Finding the biaxial strain in the (0001) plane that sets the volume per atom of Ge (P6_3/mmc)

For Ge (P6_3/mmc), the volume per atom should be 22.074 Å³, within 0.080 Å³. Which biaxial strain in the (0001) plane gives this? PBEsol calculations in VASP are used to find out. Runs are possible only at -4.5, -3, -1.5 and 0 %.

The first run is at -1.5 %. It gives 22.606 Å³. The value so far is too high. We know that stretching a crystal usually gives it more volume. So the next setting is -4.5 %. It gives 21.519 Å³. A straight line through the last two runs reaches the target at about -3.0 %. The nearest available setting is -3 %. It gives 22.062 Å³. The result is close enough to 22.074 Å³. The search ends after three runs.